The aim is to find the biaxial strain in the (001) plane at which FeNi (C2/m) has a volume per atom of 10.973 Å³, to within 0.020 Å³. The runs use PBEsol in VASP 6.6.1. The choice is limited to -1.5, -0.75, 0, +0.75 and +1.5 %. Settings in between can't be run.

We start at -0.75 % and get 10.717 Å³. The value so far is too low. Since stretching a crystal usually gives it more volume, the next setting to try is 0 %. It gives 10.805 Å³. A linear estimate from the last two points puts the target near +1.43 %. We run the closest available setting, +1.5 %, and get 10.966 Å³. Close enough to the target of 10.973 Å³. The search ends after three runs.